### Searching crystals that contain aluminium for a target minimum direct gap

Using VASP at the r2SCAN+D3(BJ) level, we looked for a crystal among 13 crystals that contain aluminium whose minimum direct gap is 3.029 eV, within 0.100 eV, one calculation at a time. Previous calculations provide the volume per atom for every candidate, listed below.

```
candidate	structure	volume per atom (Å³)
Al2AsP	R3m	21.36
Al4C3	R-3m	11.31
AlBN2	P-6m2	12.25
AlGa3P4	P-4m2	20.06
AlGa2In3Se3S3	Cm	25.32
AlGaB2N4	Cm	8.24
AlInSbP	R3m	27.09
AlInAs2	P-4m2	25.12
Al5InP6	C222	20.98
AlGa2BP4	Pmm2	21.50
AlPO4	I-42m	11.71
AlSnPS	P3m1	24.25
Al8Se7S	Pm	24.46
```

The choice is guided by earlier results for crystals that contain aluminium: in these, a larger volume per atom usually comes with a smaller minimum direct gap.

We began with Al5InP6, which gives 1.956 eV. The value is too low, so the next candidate, AlGa3P4, has a smaller volume per atom (20.06 Å³). It yields 1.892 eV. The result for AlGa3P4 moved away from the target, against the rule of thumb, so the volume per atom is not all that counts. The search continues. Since the value falls short, we chose AlBN2, with a smaller volume per atom of 12.25 Å³, and obtained 2.992 eV. So this is the one, and the search is complete after three runs.